Finding the share of Sb replaced by As at which ScSb (rock salt) reaches a target density

We sought the share of Sb replaced by As at which the density of ScSb (rock salt) reaches 5.358 g/cm³, within 0.030 g/cm³, using LDA calculations in GPAW. Runs can be carried out only at 0, 25, 50, 75 and 100 %, with no intermediate settings.

At 100 %, the initial run returns 5.181 g/cm³.
With the first run placed at one end of the range of settings and its result too low, all remaining candidates lie on a single side. Among them, 75 % comes next, and it gives 5.364 g/cm³.
The value is within the tolerance, which ends the search.